# Adjusting share of Zn replaced by Cd to reach a target formation energy for Zn4SeS3 (Cm)

The aim is to find the share of Zn replaced by Cd at which the formation energy of Zn4SeS3 (Cm) reaches -0.8462 eV/atom, within 0.0080 eV/atom. This is determined with optB88-vdW calculations in CP2K. Runs are available at 0, 25, 50, 75 and 100 % and at no intermediate or further settings.

A first run at 100 % results in -0.7472 eV/atom. With the first run at the edge of the range giving too high a value, the search could only move in one direction. 75 % was therefore used next and gave -0.7721 eV/atom. A straight line through the last two runs reaches the target at about 1 %. The nearest available setting is 0 %, which gives -0.9039 eV/atom. A linear estimate based on the last two runs gives 33 %. This is rounded to the nearest available setting, 25 %, which gives -0.8468 eV/atom. This is sufficiently close to the target of -0.8462 eV/atom, so the search ends after four runs.